Finding a wanted maximum atomic spin moment among crystals of space group P6_3mc

Among 12 crystals of space group P6_3mc, we look for a maximum atomic spin moment of 6.77 μB, give or take 0.08 μB. The candidates are calculated one after another using PBE+U in VASP 6.6.1.

Here is the volume per atom of each candidate, as found in earlier calculations.

```
candidate  volume per atom (Å³)
ZnCr3InO8                 11.50
K6MnO4                    19.89
Rb6MnO4                   23.07
Cs3K3MnO4                 23.54
RbCrSe2O6                 16.93
K6CoO4                    19.32
Na6MnO4                   14.18
MgCoIr3O8                 11.75
ScCr3CuO8                 11.09
Cs6MnO4                   29.27
Eu4Br6O                   29.78
Rb6NiO4                   22.47
```

Among crystals of space group P6_3mc, a larger volume per atom has mostly gone with a larger maximum atomic spin moment in earlier results, which helps us decide what to try. We start with Na6MnO4, whose maximum atomic spin moment comes out as 4.47 μB. The value falls short, so we look for a larger volume per atom. Cs3K3MnO4 has 23.54 Å³ and gives 4.50 μB. Too low. We move to Eu4Br6O, whose volume per atom is larger at 29.78 Å³, and get 6.74 μB. With this result within the tolerance, we have found our crystal after three runs in total.